The question is at which biaxial strain in the (111) plane the minimum direct gap of MgTe2 (Pa-3) reaches 1.809 eV, within 0.007 eV. I answered it with HSE06@PBE calculations in GPAW. All geometries come from an earlier relaxation with PBEsol. The set of possible settings is fixed: -1.5, 0, +1.5 and +3 %.

A first calculation at 0 % returns 1.710 eV. The value is below the target. With a single point the direction is unknown, so I tried +3 % next, which gives 1.812 eV. That meets the target within the tolerance, and the search ends there. Interpolated, the exact target of 1.809 eV corresponds to about +2.91 %.